Which of 10 crystals of space group R3m had a minimum direct gap of 0.98 eV, within 0.08 eV? To find out, we calculated the minimum direct gap of one candidate at a time, using PBE in CP2K 2026.2. All structures had been relaxed with PBEsol before we ran the calculations described here.

For every candidate, the mean atomic mass was known in advance. It is given in the table below.

| candidate | mean atomic mass (u) |
|---|---|
| B2PN | 17 |
| Y2Ni2BiSb | 104 |
| Ga3InP4 | 56 |
| ScGaN2 | 36 |
| SiGe9 | 68 |
| ScInN2 | 47 |
| KNbO3 | 36 |
| ScAlN2 | 25 |
| Si7SnC8 | 26 |
| LuScNi2Sb2 | 97 |

We used a trend seen in earlier results for crystals of space group R3m: those with a higher mean atomic mass mostly had a smaller minimum direct gap. This guided which candidate we picked. The search started with LuScNi2Sb2. The calculation gave 1.10 eV. The result was above the target. We therefore picked Y2Ni2BiSb, with a higher mean atomic mass of 104 u, and got 0.98 eV. That was close enough, and we had found the crystal we were after.